This search goes through 10 crystals of space group I-4 to find one with a band gap of 3.0 eV, within 0.1 eV. Candidates are calculated one by one with HSE06, using VASP. Before these calculations, the structures had been relaxed with r2SCAN, which is a different method.

The table below lists the mean atomic mass of each candidate, which is already known.

```json
[
  {"candidate": "Zn2SiSnBi4", "mean atomic mass (u)": 139.18},
  {"candidate": "Cu2HgGeTe4", "mean atomic mass (u)": 113.84},
  {"candidate": "Zn2SiSnSb4", "mean atomic mass (u)": 95.57},
  {"candidate": "InAsS4", "mean atomic mass (u)": 53.00},
  {"candidate": "GeSnS4", "mean atomic mass (u)": 53.26},
  {"candidate": "Al4GaSb5", "mean atomic mass (u)": 78.65},
  {"candidate": "BaSrZrSnO6", "mean atomic mass (u)": 53.09},
  {"candidate": "CaCu2GeTe4", "mean atomic mass (u)": 93.77},
  {"candidate": "Zn2SiGeSb4", "mean atomic mass (u)": 89.81},
  {"candidate": "Zn2SiSnAs4", "mean atomic mass (u)": 72.16}
]
```

The choice is guided by earlier results for crystals of space group I-4. In these, the crystals with a higher mean atomic mass mostly have a smaller band gap.

First, Cu2HgGeTe4 is calculated. The result is a band gap of 0.4 eV.

The result is below the target. The next choice is a crystal with a lower mean atomic mass: Zn2SiSnAs4, at 72.16 u. It gives 1.4 eV.

The value is short of the target, so a crystal with a lower mean atomic mass comes next. For InAsS4, with 53.00 u, the result is 3.1 eV.

This matches the target of 3.0 eV within the tolerance, so this crystal is the one we are looking for.